**Screening of crystals of space group I4/mmm for a chosen lattice parameter a**

Which of 8 crystals of space group I4/mmm comes to a lattice parameter a of 3.89 Å, within 0.04 Å? Calculations with PBE+D4 in the unnamed code, made one candidate at a time, answer this. For all candidates the mean atomic mass is known beforehand, as shown here.

```
candidate  mean atomic mass (u)
Ca2ZnN2                      35
TiH2                         17
LaC2                         54
SrO2                         40
BaAl4                        49
BaO2                         56
SnF4                         39
Sr2Sb                        99
```

Among crystals of space group I4/mmm, a higher mean atomic mass has mostly gone with a larger lattice parameter a in earlier results. This guided the choice of candidates.

A first calculation for SrO2 gave 3.54 Å.

This is too low, so I turned to a crystal with a higher mean atomic mass: LaC2, whose mean atomic mass is 54 u. It gave 3.91 Å.

This crystal is the one that was sought, and the search ended after two runs.